This section concerns the biaxial strain in the (001) plane needed for the density of states near the Fermi level of Zr2Ag (I4/mmm) to reach 0.661 states/eV per atom, within a tolerance of 0.008 states/eV per atom. I ran LDA (VWN) calculations in FLEUR at successive settings. Before these calculations, I had relaxed all structures with PBEsol. Calculations can be carried out only at the following settings: -0.75, 0, +0.75 and +1.5 %.

The initial calculation at 0 % resulted in 0.638 states/eV per atom. With the result below the target and no direction yet known, I tried +1.5 % next, which gave 0.591 states/eV per atom. From a linear estimate through the last two points, the target should lie at roughly -0.73 %. I chose -0.75 % as the nearest available setting, which gave 0.679 states/eV per atom. No available setting reached the target. The neighbouring settings -0.75 % and 0 % gave results on either side of 0.661 states/eV per atom, but neither fell within the tolerance. The closer of the two was -0.75 %, with 0.679 states/eV per atom, and a linear interpolation between them places the target at about -0.42 %.